Finding a set band gap among crystals of space group Cm

Search over 11 crystals of space group Cm for a band gap of 2.085 eV, within 0.200 eV. Method: PBE. Program: VASP. One candidate per run.

Mean nearest-neighbour distance for each candidate, from earlier calculations:

| candidate | mean nearest-neighbour distance (Å) |
|---|---|
| In4SbAs3 | 2.7024 |
| ScGa5N6 | 1.9753 |
| MgSn2Pb2Te2Se3 | 2.9158 |
| ZnPb2Se2S | 2.5685 |
| Si5Ge2C3 | 2.0037 |
| Lu2HfSiO7 | 1.8571 |
| Sc2ZrSiO7 | 1.8410 |
| YGa2InO6 | 1.9686 |
| BaSrMg2 | 3.4378 |
| AlGa2InSb4 | 2.7088 |
| In2SbP | 2.6562 |

For crystals of space group Cm, earlier results indicate that the band gap is mostly smaller where the mean nearest-neighbour distance is larger. The search uses this to decide which candidate to try.

Starting with In2SbP gives a band gap of 0.000 eV. The result is below the target. Si5Ge2C3 has a smaller mean nearest-neighbour distance (2.0037 Å) and is tried next. It gives 0.000 eV. This is too low. The next candidate is Sc2ZrSiO7, whose mean nearest-neighbour distance is smaller, at 1.8410 Å. It gives 4.388 eV. A linear estimate from the last two results gives a mean nearest-neighbour distance of about 1.9264 Å. The nearest candidate left is YGa2InO6 (1.9686 Å). Result: 1.967 eV. This is the one that was looked for, with the target of 2.085 eV met.